At which biaxial strain in the (001) plane does the strain normal to the plane of Sn (I4_1/amd) reach 1.10 %, within 0.10 %? Calculations with PBEsol in VASP 6.6.1 answer this. Calculations are available only at the following settings: -2, -1, +1 and +2 %.

The search begins at +2 %, where the result is -1.26 %. The value so far is too low. Since a crystal that is stretched in a plane usually gets thinner across it, the next setting should lie on the side this indicates, so we try +1 %. It gives -0.66 %.

From a straight line through the two most recent results, the target lies at about -1.9 %. So the next run is at -2 %, the nearest available setting. It gives 1.15 %. That is close enough to 1.10 %, and the search stops after three runs.